The question was at which strain along [001] under uniaxial stress the band gap of Li2TaNbO6 (C2) comes to 3.83 eV, within 0.01 eV. I answered it by calculations with PW91 in SIESTA 5.4.2. Before these calculations, the structures were relaxed with PBEsol. As it stands, we can compute results at 0, +1, +2 and +3 % and at no other settings.

The first run, at 0 %, gave 3.74 eV. +1 % was tried next, because the first run, made at the end of the range of settings, gave a value that was too low and left candidates on one side only. It gave 3.79 eV.

On a straight line through the two latest runs, the target falls at about +1.8 %. The run at +2 %, the closest available, gave 3.83 eV. As this is within the tolerance, no further runs were needed. The search took three runs in total.